We look for a volume per atom of 15.3 Å³, within 0.4 Å³, among 9 crystals that contain magnesium, calculating one candidate at a time with r2SCAN in VASP 6.6.1.

We already have the mean atomic mass for all of them, as listed below.

| candidate | structure | mean atomic mass (u) |
|---|---|---|
| Mg14CdSb | P-6m2 | 35.9 |
| K3MgCd2F9 | P-3m1 | 35.8 |
| MgZn3CdSe5 | R3m | 72.8 |
| MgPb3S4 | Pm-3m | 96.8 |
| Mg5Zn2Se7 | Immm | 57.5 |
| Mg3SbAs | C2/m | 53.9 |
| MgCuSb | P6_3/mmc | 69.9 |
| BaMgS2O7 | Ama2 | 30.7 |
| Mg2Hg2Te3Se | Fmm2 | 113.9 |

In earlier results for crystals that contain magnesium, the volume per atom mostly rises with the mean atomic mass, so a higher mean atomic mass points to a larger volume per atom. This guides our choice.

Candidate one is BaMgS2O7, and its volume per atom is 12.6 Å³.

The result is below the target, so we move to a higher mean atomic mass. The crystal Mg14CdSb, at 35.9 u, gives 22.2 Å³.

The last two results give a linear estimate of about 32.2 u for the mean atomic mass. Of the remaining crystals, K3MgCd2F9, at 35.8 u, is nearest, and it gives 15.3 Å³.

That meets the target: K3MgCd2F9 gives 15.3 Å³. The search took three runs.